A crystal with a shear modulus of 50.86 GPa, within 5.00 GPa, was sought among 10 crystals of space group Pm. The shear modulus was calculated for one candidate after another with PET-MAD-S 1.6 in UPET 0.3.1.

The table below gives the volume per atom for each candidate, as obtained in earlier calculations.

```json
[
  {"candidate": "Si4GeSn3", "volume per atom (Å³)": 25.80},
  {"candidate": "Ti3VB4", "volume per atom (Å³)": 10.23},
  {"candidate": "ZrTa3Si4", "volume per atom (Å³)": 15.57},
  {"candidate": "Cd3Sn2PbS6", "volume per atom (Å³)": 22.93},
  {"candidate": "Si5Ge6Sn", "volume per atom (Å³)": 22.50},
  {"candidate": "Ba7CaPb16", "volume per atom (Å³)": 37.39},
  {"candidate": "ZrV3Si4", "volume per atom (Å³)": 14.10},
  {"candidate": "Si10GeSn", "volume per atom (Å³)": 21.41},
  {"candidate": "HfTaC2", "volume per atom (Å³)": 11.72},
  {"candidate": "ZrNb3Si4", "volume per atom (Å³)": 15.77}
]
```

The candidates were chosen with the help of earlier results for crystals of space group Pm, in which a larger volume per atom mostly goes together with a lower shear modulus. The first candidate taken was ZrV3Si4, and its shear modulus came out as 103.50 GPa. To bring the result down, Si10GeSn was taken next, as its volume per atom of 21.41 Å³ is larger. It gave 49.71 GPa. This lies within the tolerance, and the search was stopped after two runs, with this crystal as the result.